**Which of the crystals that contain phosphorus has the wanted transverse speed of sound**

Task: among 10 crystals that contain phosphorus, identify one whose transverse speed of sound is 2.4 km/s to within 0.1 km/s. The transverse speed of sound is obtained with PET-MAD-S 1.6+D3(BJ) calculations in UPET, one crystal at a time. Each candidate's mean atomic mass is already available and is listed here.

| candidate | mean atomic mass (u) |
|---|---|
| Ga4AsP3 (Pm) | 55.84 |
| In4AsP3 (Pm) | 78.39 |
| Al4AsP3 (Pm) | 34.47 |
| In10SbAsP8 (Pm) | 79.63 |
| Al2PN (Pmc2_1) | 24.74 |
| B2PN (P-4m2) | 16.65 |
| Al2B3As2P3 (Cm) | 32.92 |
| CaAlPO (P6_3mc) | 28.51 |
| AlGa2P3 (P3m1) | 43.23 |
| Al3GaAs3P (R3m) | 50.80 |

We are guided by earlier results for crystals that contain phosphorus: where the mean atomic mass is higher, the transverse speed of sound is mostly lower.

1. We begin with AlGa2P3, which gives 3.7 km/s.
2. Above target, so the next candidate has a higher mean atomic mass. This is Ga4AsP3, at 55.84 u, giving 3.3 km/s.
3. The result is too high, so a crystal with a higher mean atomic mass comes next: In4AsP3, with a mean atomic mass of 78.39 u. It gives 2.4 km/s.

This is the crystal we were looking for, so the search ends here.